## Adjusting the pressure to set the volume per atom of AlBSbP (P3m1)

For AlBSbP (P3m1), the aim was to find the pressure at which the volume per atom came to 19.52 Å³, to within 0.10 Å³. This was done by calculations with r2SCAN, using GPAW 26.7.0. Only the settings 0, 3, 6, 9 and 12 GPa were open to calculation.

A first run was made at 3 GPa. It gave 18.89 Å³.

Because pressure lowers the volume per atom, and the value up to this point was too low, 0 GPa was taken as the next setting. It yielded 19.48 Å³.

It fell within the tolerance, so the search stopped at this point.